Selecting among crystals of two elements by maximum zone-centre phonon frequency without LO shift

This section follows a search through 11 crystals of two elements for a maximum zone-centre phonon frequency without LO shift of 222.2 cm⁻¹, with a tolerance of 20.0 cm⁻¹, where each candidate was calculated in turn with PBEsol in the unnamed code. Each candidate's mean atomic mass, available before the search, appears in the table below.

```
candidate           mean atomic mass (u)
NiAs (NiAs type)                   66.81
V2Mo (cubic Laves)                 65.94
MoP (WC type)                      63.46
InAg4 (P-6m2)                     109.26
ZnS (wurtzite)                     48.72
ZrO2 (Pnma)                        41.07
TiSi2 (Cmcm)                       34.68
Si7Ge (R3m)                        33.65
Ta3Al5 (P4/mmm)                    84.72
CaTe (P6_3/mmc)                    83.84
Ta2C (R-3m)                       124.64
```

For crystals of two elements, previous results indicate that the maximum zone-centre phonon frequency without LO shift is mostly lower when the mean atomic mass is higher, and the search made use of this.

TiSi2 is taken first, and its maximum zone-centre phonon frequency without LO shift comes to 466.5 cm⁻¹. The value is too high, which points to a crystal with a higher mean atomic mass, and CaTe, whose mean atomic mass is 83.84 u, yields 178.8 cm⁻¹. As the result falls short of the target, NiAs, with a lower mean atomic mass of 66.81 u, is calculated next and gives 299.6 cm⁻¹. After three runs, the search closes without finding the crystal. The rule that guided it, applied to the values obtained, calls for a mean atomic mass from 66.81 u to 83.84 u, but no remaining candidate has a mean atomic mass in that range. The closest value came from CaTe, which gave 178.8 cm⁻¹.